Among 12 films with (100) faces, which one comes to an ionisation energy of 7.0 eV, within 0.1 eV? To find out, RPBE calculations are run in SIESTA, one crystal at a time. All structures used here come from an earlier relaxation with PBE. The band gap of each candidate is known from earlier calculations:

| candidate | crystal structure | film | band gap (eV) |
|---|---|---|---|
| LiGeBO4(100) | I-4 | 11.4 Å | 3.467 |
| Al5As4P(100) | Imm2 | 4.0 Å | 2.111 |
| KMgAs(100) | P4/nmm | 6.9 Å | 0.638 |
| SiO2(100) | C222_1 | 8.8 Å | 2.625 |
| SnSiO4(100) | Pmn2_1 | 6.0 Å | 1.233 |
| In5AsP4(100) | Imm2 | 4.2 Å | 1.926 |
| AlGa4P5(100) | I-4m2 | 5.8 Å | 0.548 |
| Ga2InAs3(100) | I-4m2 | 8.3 Å | 1.103 |
| YTaO4(100) | P2_1 | 15.5 Å | 2.995 |
| Al4GaAs5(100) | Imm2 | 4.1 Å | 2.018 |
| AlGaS3(100) | C2/m | 22.7 Å | 1.413 |
| Ga2In3As2P3(100) | Imm2 | 4.1 Å | 1.383 |

Earlier results for films with (100) faces show that those with a larger band gap mostly have a higher ionisation energy. This guides the choice of the next candidate.

Candidate 1 is Ga2In3As2P3(100). The calculation gives 5.0 eV. Below the target. Next is YTaO4(100), with a band gap of 2.995 eV, which is larger. The calculation gives 6.4 eV. The result is too low. We move to a crystal with a larger band gap, LiGeBO4(100) (3.467 eV), which gives 7.0 eV. So this crystal meets the target 7.0 eV, and no further candidates need to be checked.